Selection of crystals that contain yttrium with a given band gap

Among 13 crystals that contain yttrium, a crystal with a band gap within 0.20 eV of 1.83 eV is sought. Each candidate is calculated in turn with r2SCAN, using VASP.

Values of the mean nearest-neighbour distance for all candidates were available from earlier calculations and are collected below.

| candidate | mean nearest-neighbour distance (Å) |
|---|---|
| YScV2Si4S4 (I4mm) | 2.553 |
| YTaNbInO8 (P2) | 1.964 |
| YCdPd (half-Heusler) | 2.871 |
| YZrHf2 (Pmm2) | 3.184 |
| Y3Pd4 (R-3) | 2.852 |
| YNi (Pnma) | 2.667 |
| ThY3N4 (Pm-3m) | 2.489 |
| Y2ScIn5N8 (Pm) | 2.315 |
| YIn3N4 (R-3m) | 2.358 |
| Y2PF3 (Cmmm) | 2.265 |
| Y2MgAu2Sn (P3m1) | 2.848 |
| Ba4Y2ScSbSe10 (Cm) | 2.866 |
| YOF (half-Heusler) | 2.331 |

For crystals that contain yttrium, earlier results indicate that the band gap is mostly smaller where the mean nearest-neighbour distance is larger. The choice of candidates follows this.

Starting with YZrHf2, the result is 0.00 eV.

Below the target, the search moves to a smaller mean nearest-neighbour distance and takes Y2MgAu2Sn (2.848 Å). This gives 0.00 eV.

The value is too low, so we turn to YScV2Si4S4, whose mean nearest-neighbour distance is smaller at 2.553 Å. Its result is 0.00 eV.

This is too low, so a crystal with a smaller mean nearest-neighbour distance is next: Y2PF3, with a mean nearest-neighbour distance of 2.265 Å. It gives 1.19 eV.

From a straight line through the two latest results, the target corresponds to a mean nearest-neighbour distance of roughly 2.110 Å. Among the remaining crystals, YTaNbInO8 (1.964 Å) is closest. Its result is 3.93 eV.

For the target of 1.83 eV, the computed values and the search rule place the required mean nearest-neighbour distance between 1.964 Å and 2.265 Å. No remaining candidate has mean nearest-neighbour distance in this range, so the search was stopped after five runs. The nearest value obtained was 1.19 eV, for Y2PF3.